## Which strain along [0001] under uniaxial stress brings the mean nearest-neighbour distance of Al3GaO6 (R-3) to a set value

For Al3GaO6 (R-3), the mean nearest-neighbour distance is to be brought to 1.8657 Å, within 0.0009 Å, by choosing the strain along [0001] under uniaxial stress. Calculations with PBEsol in VASP 6.6.1 at different settings settle the question. Here the available settings are -3, -1.5, 0, +1.5 and +3 %, and results exist for no others.

A first calculation at -3 % yields 1.8569 Å.

We know that stretching a crystal usually moves its atoms apart. With the value so far too low, this tells us to continue with 0 %, and that run yields 1.8657 Å.

The search is finished after two runs, since 1.8657 Å at 0 % meets the target of 1.8657 Å.